We screen 8 crystals that contain nitrogen for a maximum zone-centre phonon frequency without LO shift of 945 cm⁻¹, allowing 20 cm⁻¹, with sequential LDA calculations in SIESTA. The table below gives the mean nearest-neighbour distance of every candidate from earlier calculations.

\begin{tabular}{lrr}
\hline
candidate & structure & mean nearest-neighbour distance (Å) \\
\hline
Mg3H3N & Pm-3m & 2.0907 \\
GaBPN & P3m1 & 1.7672 \\
ZnSiN2 & R3m & 1.7698 \\
AlB2PN2 & Cm & 1.5907 \\
In4AsN3 & P-43m & 2.2448 \\
Li3N & P6/mmm & 1.9989 \\
GaIn2As2N & Imm2 & 2.2454 \\
InBPN & P3m1 & 1.8129 \\
\hline
\end{tabular}

The choice of candidates follows a trend seen in earlier results for crystals that contain nitrogen. In these, a larger mean nearest-neighbour distance usually comes with a lower maximum zone-centre phonon frequency without LO shift.

1. We start with Li3N and obtain a maximum zone-centre phonon frequency without LO shift of 726 cm⁻¹.
2. The value falls short of the target. We therefore choose InBPN, whose mean nearest-neighbour distance is smaller at 1.8129 Å, and obtain 953 cm⁻¹.

The value matches the target of 945 cm⁻¹ within the tolerance, so this crystal ends the search after two runs.